The aim here is to find which of 9 crystals of space group I4/mmm has a volume per atom of 29.5 Å³ within 0.7 Å³, calculating the volume per atom with PET-OMat-S in UPET 0.3.1 for one candidate at a time. The following table gives the known mean atomic mass of each candidate.

| candidate | mean atomic mass (u) |
|---|---|
| SrCu2Ge2 | 72 |
| YRh2Si2 | 70 |
| YAl8Cu4 | 43 |
| Hf2Ti3N5 | 57 |
| BaVSb2 | 108 |
| Sn5Te4S | 114 |
| NdPd2As2 | 101 |
| Mn2Al | 46 |
| Se3S5 | 50 |

Earlier results for crystals of space group I4/mmm show that those with a higher mean atomic mass mostly have a larger volume per atom, and this guided the choice of candidates.

For Se3S5, the first candidate, the calculated volume per atom is 19.3 Å³.

Since the result lies below the target, the next candidate has a higher mean atomic mass. It is NdPd2As2, at 101 u, and it gives 19.5 Å³.

Being too low, the result leads to Sn5Te4S, a candidate with a higher mean atomic mass of 114 u. Its calculation gives 31.4 Å³.

Drawing a straight line through the last two points gives a mean atomic mass of roughly 112 u for the target, and the nearest remaining candidate, BaVSb2 (108 u), yields 29.7 Å³.

This is the crystal that was sought, and the search ends here.